Among 14 crystals of two elements, a crystal is sought whose mean nearest-neighbour distance equals 2.6776 Å to within 0.0300 Å. Candidates are calculated one after the other with WC in GPAW. For all candidates, the mean atomic mass is available beforehand. The values are as follows.

| candidate | structure | mean atomic mass (u) |
|---|---|---|
| LiCl | NiAs type | 21 |
| ZrN | NiAs type | 53 |
| GaCo | CsCl type | 64 |
| In2O3 | R-3c | 56 |
| HfAu2 | I4/mmm | 191 |
| BeO | P4_2/mnm | 13 |
| Si3Sn | P3m1 | 51 |
| NbAg | CsCl type | 100 |
| CdO | rock salt | 64 |
| ZnS | P6_3mc | 49 |
| CdAg | CsCl type | 110 |
| Hf3N4 | Fd-3m | 84 |
| PbS | rock salt | 120 |
| NiAg | P4/mmm | 83 |

Within crystals of two elements, earlier results show a larger mean nearest-neighbour distance mostly accompanying a higher mean atomic mass, which guides the selection.

The first candidate is NbAg, whose mean nearest-neighbour distance comes out as 2.8297 Å. Since the value is too high, a candidate with a lower mean atomic mass follows, namely NiAg with 83 u. The calculation gives 2.6635 Å. This crystal is therefore the one sought, and the search ends.